This search covered 11 crystals that contain niobium and sought a formation energy of -0.603 eV/atom, within 0.020 eV/atom. Each candidate was calculated individually with rVV10 using the unnamed plane-wave code.

The table below gives the known mean atomic mass of each candidate.

| candidate | structure | mean atomic mass (u) |
|---|---|---|
| NbWTe2S2 | P3m1 | 99.34 |
| ScNbSn2F6 | Amm2 | 48.93 |
| NbWSe4 | P-6m2 | 98.77 |
| Nb3ReSe8 | Cm | 91.39 |
| NbMoSe3S | P3m1 | 76.30 |
| Nb2WTe2Se2S2 | P3m1 | 94.10 |
| NbPt3Se4S4 | P2/m | 93.52 |
| NbWTe4 | P-6m2 | 131.19 |
| NbMoSe2S2 | Pm | 68.49 |
| NbVS4 | P-6m2 | 45.35 |
| NbWS4 | P-6m2 | 67.50 |

For crystals that contain niobium, earlier results indicated that the formation energy was mostly higher when the mean atomic mass was higher. The choice of candidates followed this trend.

For NbWTe4, calculated first, the formation energy came out as -0.163 eV/atom. The result exceeded the target, so a candidate with a lower mean atomic mass was calculated next. For NbWTe2S2, with 99.34 u, the result was -0.541 eV/atom. The last two results, joined by a straight line, pointed to a mean atomic mass of about 94.12 u. Among those left, Nb2WTe2Se2S2 was closest at 94.10 u, and it gave -0.587 eV/atom. This crystal was therefore identified as the one sought, and the search ended after three runs.